## The minimum direct gap of MoO3 (P2_1/m) as a function of strain along [100] under uniaxial stress

The task is to find the strain along [100] under uniaxial stress that brings the minimum direct gap of MoO3 (P2_1/m) to 2.61 eV within 0.05 eV. To this end, calculations were performed with MVS in VASP. Structural relaxation had been carried out in advance with r2SCAN+rVV10, and the resulting geometries were used as given. The runs are restricted to -3, -1.5, 0, +1.5 and +3 %, and no other settings are available.

The initial run was made at +1.5 % and produced 3.43 eV. This value is too high, and a single run does not show in which direction to proceed. A second run was therefore made at −1.5 %, giving 2.96 eV. A straight line through the last two runs reaches the target at about −3.7 %. The nearest available setting is −3 %, which gave 2.62 eV. This lies within the tolerance of the target, and the search is concluded after three runs.